Matching a target mean nearest-neighbour distance within crystals that contain aluminium

We are looking for a crystal among 14 crystals that contain aluminium with a mean nearest-neighbour distance of 1.85 Å, give or take 0.04 Å. Each candidate is calculated in turn with PET-OMat-S in UPET 0.3.1. The mean atomic mass is already known for every candidate, as listed below.

```
candidate    structure  mean atomic mass (u)
Y2Sc2AlPN4        Imm2                  38.2
AlGa3Sb2As2         Pm                  78.7
AlP          rock salt                  29.0
Al3NiRu2          Pmmm                  57.0
Al4SeS3             Pm                  35.4
Sc2AlIn2BN6         Cm                  36.8
Hf2Al3            Fdd2                  87.6
ScAlN2           P-6m2                  25.0
AlGa5As3P3        Pmm2                  57.8
Al2GaTe2S2          Pm                  63.3
SrAl2In2          Imm2                  74.2
LiAlO2        P4_12_12                  16.5
AlC2N             Pmm2                  16.3
Al2In3SbAs4         Cm                  82.0
```

Among crystals that contain aluminium, a higher mean atomic mass has mostly gone together with a larger mean nearest-neighbour distance in earlier results, which helps guide the choice here.

Our first calculation is for AlC2N. The result is 1.67 Å. The result is below the target, so we move to a higher mean atomic mass and try AlP, at 29.0 u. It gives 2.53 Å. From the last two results, a straight line suggests a mean atomic mass of about 19.0 u. Among the remaining crystals, LiAlO2 with 16.5 u is closest. It gives 1.82 Å. So this crystal matches within the tolerance, and the search stops here.